This search looked for the strain along [001] under uniaxial stress that gave Ba2ZrTiO6 (P4/mmm) a volume per atom of 13.79 Å³, within 0.01 Å³. The volume per atom was calculated with rigid-ion Morse, using LAMMPS. We were able to run the calculations at -1.5, -1, -0.5 and 0 % and at no other settings.

I started at 0 %, which gave 13.85 Å³. At this point the value was too high. From physics, stretching a crystal usually gives it more volume. Following this, -1 % was run next and gave 13.79 Å³. Since this lay within the tolerance, no further runs were needed, and two runs had been made in total.